This search looks for the pressure at which the volume per atom of BaCaHf2O6 (P4/mmm) equals 14.22 Å³, to within 0.04 Å³. All runs are done with PBE in GPAW. Only 0, 3, 6 and 9 GPa are possible as settings for the runs.

The search starts at 0 GPa. The result is 14.47 Å³. The current result is too high, and pressure lowers the volume per atom. The search therefore continues with 6 GPa, which gives 13.98 Å³. A linear estimate from the last two runs points to about 3.1 GPa. The closest setting on offer is 3 GPa. It gives 14.22 Å³. This is within the tolerance, and the search ends after three runs.

The runs above are gathered in one table, in the order of calculation.

```
pressure (GPa),volume per atom (Å³)
0,14.47
6,13.98
3,14.22
```